The question is which biaxial strain in the (0001) plane gives LaPd2 (P6/mmm) a volume per atom of 22.499 Å³, within 0.030 Å³. It was answered by calculations with PBE in SIESTA. Bear in mind that we can only look at -2, -1, 0, +1 and +2 %, since those are the settings for which runs can be done here.

A first calculation at 0 % yields 22.831 Å³. The value so far is too high. Since stretching a crystal usually gives it more volume, the next setting to try is -2 %, which gives 22.498 Å³. That meets the target within the tolerance, which ends the search after two runs. Interpolation between the runs gives about -1.99 % as the setting for exactly 22.499 Å³.